**The pressure needed for a given lattice parameter a of Sr2ZrTiO6 (P4/mmm)**

For Sr2ZrTiO6 (P4/mmm), the question is which pressure gives a lattice parameter a of 4.0049 Å, with a tolerance of 0.0020 Å. The runs use r2SCAN in the unnamed plane-wave code. Calculations are available only at 0, 2, 4 and 6 GPa.

At 0 GPa, the first calculation gives 4.0475 Å. So far the value is too high. It is known that pressure usually shortens the lattice parameters, and this points to 2 GPa as the next setting. The calculation there gives 4.0323 Å.

Drawing a straight line through the last two results puts the target near 5.6 GPa. The run is made at 6 GPa, the nearest available setting, and gives 4.0041 Å. This meets the target of 4.0049 Å within the tolerance, which ends the search.